The goal was to identify which of 8 films that contain silicon has an electron affinity of 3.849 eV to within 0.090 eV. For this purpose, the electron affinity was calculated with PBEsol+D3 in SIESTA, one candidate after another. Prior to these calculations, the crystal structures were relaxed with PBEsol. The following table gives, for each candidate, the band gap known from earlier calculations.

| candidate | crystal structure | film | band gap (eV) |
|---|---|---|---|
| SiC(110) | zinc blende | 4.6 Å, H-capped | 2.577 |
| Si3N4(0001) | P6_3/m | 5.8 Å | 2.236 |
| Be3Si3SbP5(11-20) | – | 11 Å, Sb at the surface | 0.210 |
| Be3Si3AsP5(11-20) | – | 11 Å, As at the surface | 0.165 |
| SiGeO4(001) | P2_1/c | 9.4 Å | 2.470 |
| SiO2(0001) | P3_221 | 7.3 Å | 3.696 |
| MgSiN2(100) | Pna2_1 | 5.3 Å | 2.522 |
| Si2GeN4(010) | P2_1/m | 4.4 Å | 0.664 |

For films that contain silicon, a larger band gap has mostly been found alongside a smaller electron affinity in earlier results, which informed the order in which candidates were examined. For the first candidate, MgSiN2(100), we obtain an electron affinity of 2.245 eV. This is below the target, so we turned to a crystal with a smaller band gap, namely Si2GeN4(010) (0.664 eV), which gives 5.217 eV. As the value lies above the target, the search continued with Si3N4(0001), which has a larger band gap of 2.236 eV and gives 3.891 eV. Its value matches the target of 3.849 eV within the tolerance, so this is the crystal that was sought.